**Target minimum direct gap among crystals that contain zinc**

A minimum direct gap of 2.07 eV, within 0.10 eV, is looked for among 14 crystals that contain zinc. Candidates are calculated singly with WC in SIESTA 5.4.2. All structures had been relaxed beforehand, with r2SCAN. The candidates are listed with their known mean atomic mass.

| candidate | mean atomic mass (u) |
|---|---|
| MgZn2CdS4 (Amm2) | 49 |
| MgZn4Te5 (R3m) | 92 |
| ZnCdSiGeO6 (R3) | 37 |
| CaZnO2 (I4_1/amd) | 34 |
| TiZnO3 (R-3) | 32 |
| MgZnO2 (I4_1/amd) | 30 |
| Zn4TeSe3 (P3m1) | 78 |
| Zn5Te4Se (R3m) | 92 |
| Mg3ZnTe4 (Cmmm) | 81 |
| Mg4ZnO5 (C2/m) | 24 |
| ZnSnAsP (Cc) | 72 |
| Mg2Zn2Te3S (Pmm2) | 74 |
| LaZnPO (R-3m) | 63 |
| ZnIn4P4S (R3m) | 68 |

For crystals that contain zinc, earlier results indicate that the minimum direct gap is mostly smaller when the mean atomic mass is higher. This trend was applied when selecting candidates.

1. The first candidate is Mg4ZnO5, for which 3.98 eV is obtained.
2. The value lies above the target, and a candidate with a higher mean atomic mass is taken: ZnIn4P4S (68 u), which gives 0.58 eV.
3. Fitting a straight line to the last two results gives a mean atomic mass of about 49 u. So MgZn2CdS4 is next, at 49 u. Its result is 1.93 eV.
4. The value lies below the target, and a candidate with a lower mean atomic mass is taken: ZnCdSiGeO6 (37 u), which gives 2.64 eV.

Search outcome: no match. According to the guiding rule and the values computed so far, the wanted crystal should have a mean atomic mass in the range 37 u to 49 u. No candidate left untested falls within this range. The closest value, 1.93 eV, was given by MgZn2CdS4.